Task: find the share of V replaced by Cr at which the density of V (bcc) reaches 7.44 g/cm³, within 0.06 g/cm³. We answer this with PBEsol calculations in VASP. The available settings are 0, 25, 50, 75 and 100 %. No other values can be used.

The first run is at 50 %. It gives 7.18 g/cm³.

This is too low. One run does not show which way to go. So we make a second run at 75 %. It gives 7.48 g/cm³. That meets the target of 7.44 g/cm³. No more runs are needed.